# The strain along [010] under uniaxial stress required for a target mean nearest-neighbour distance of CaMg3Se4 (Cm)

For CaMg3Se4 (Cm), the strain along [010] under uniaxial stress is sought at which the mean nearest-neighbour distance comes to 2.593 Å within 0.001 Å. The runs use r2SCAN in the unnamed code. Calculations are available only at the following settings: -3.6, -2.4, -1.2 and 0 %.

The search begins at 0 %, with a result of 2.599 Å.

The value so far is too high. Since stretching a crystal usually moves its atoms apart, the next run uses -2.4 %, which gives 2.593 Å. The result meets the target of 2.593 Å within the tolerance, so no further run is needed. The search took two runs.